A survey of crystals of space group P-3m1 for a prescribed density

Among 15 crystals of space group P-3m1, a crystal is sought with a density of 5.179 g/cm³, within a tolerance of 0.200 g/cm³. The density of each candidate is calculated in turn with PBE+D3(BJ), using the unnamed code.

The mean atomic mass of each candidate, already known, is listed in the following table.

```
candidate,mean atomic mass (u)
Lu2SeS2,98.6
PtAs2,115.0
Ga2SeS2,56.5
Re2TeSe3,122.8
Zr3Se4S2,72.6
W2TeSe3,122.0
Zr2Te3Se,107.4
HfSnTe4,134.6
HfSnS4,70.9
W2Te3Se,138.2
VMoS4,45.9
ZrSnS4,56.4
TiSnS4,49.1
ZrSeS,67.4
Pt3Se4S2,107.2
```

Earlier results for crystals of space group P-3m1 show that those with a higher mean atomic mass mostly have a higher density, and this guides the choice of candidates.

Zr2Te3Se is calculated first and gives 6.367 g/cm³.

To lower the result, the search moves to a lower mean atomic mass, selecting Pt3Se4S2 (107.2 u). The value obtained is 9.396 g/cm³.

The result for Pt3Se4S2 has moved away from the target, contrary to the rule of thumb, which indicates that the mean atomic mass is not the only factor involved. The search nonetheless continues. To lower the result, the search moves to a lower mean atomic mass, selecting TiSnS4 (49.1 u). The value obtained is 3.983 g/cm³.

The last two results, joined by a straight line, point to a mean atomic mass of about 61.9 u. This is best matched among the remaining candidates by Ga2SeS2 (56.5 u), for which the value is 4.173 g/cm³.

On a linear estimate, the target should be met at a mean atomic mass near 95.7 u. Lu2SeS2, with a mean atomic mass of 98.6 u, is the nearest of the remaining crystals and gives 5.428 g/cm³.

Being too high, this value points to a crystal with a lower mean atomic mass. Zr3Se4S2, with 72.6 u, is calculated next and gives 5.137 g/cm³.

The result matches the target of 5.179 g/cm³, so this crystal is the one sought.